We look for a longitudinal speed of sound of 5.101 km/s, within 0.070 km/s, among 8 crystals that contain indium. Each candidate gets its own LAK calculation in VASP 6.6.1. Already known for all candidates is the mean atomic mass, listed here:

| candidate | structure | mean atomic mass (u) |
|---|---|---|
| Al2InAsP2 | P3m1 | 50.9 |
| InP | zinc blende | 72.9 |
| InAs | zinc blende | 94.9 |
| InP | wurtzite | 72.9 |
| ScIn3N4 | Pm-3m | 55.7 |
| Sc3InN4 | Pm-3m | 38.2 |
| InN | rock salt | 64.4 |
| AlInAs2 | P-4m2 | 72.9 |

We rely on a trend seen in crystals that contain indium. There, the longitudinal speed of sound is mostly lower when the mean atomic mass is higher. The trend applies only to crystals that contain indium.

We start with Sc3InN4, which gives 8.588 km/s. This is too high. The next candidate should have a higher mean atomic mass. InP (zinc blende), at 72.9 u, gives 5.062 km/s. This is within the tolerance. The search is complete.